Calculations with Tersoff in LAMMPS determine the pressure at which ZnO (wurtzite) has a lattice parameter a of 3.204 Å, to within 0.003 Å. Runs are available only at 0, 2, 4, 6 and 8 GPa.

The first run, at 0 GPa, gives 3.219 Å. The result so far is too high, and pressure usually shortens the lattice parameters. This points to 4 GPa, which gives 3.191 Å.

A straight line through the last two runs reaches the target at about 2.1 GPa. The nearest available setting, 2 GPa, gives 3.205 Å. This is within tolerance. The search ends.